For Pd (fcc) we search for the pressure that gives a mean nearest-neighbour distance of 2.757 Å within 0.002 Å. Each run is a PET-OMat-S calculation in UPET 0.3.1. Runs are possible only at 0, 1.5, 3, 4.5 and 6 GPa.

Our first setting is 0 GPa. It gives 2.788 Å. Our last value was too high, and since pressure usually brings the atoms closer together, we know where to look next. The run at 3 GPa gives 2.772 Å. A straight line through the last two runs reaches the target at about 5.8 GPa. The nearest setting we can use is 6 GPa, and it gives 2.756 Å. This is within the tolerance, and the search is complete after three runs.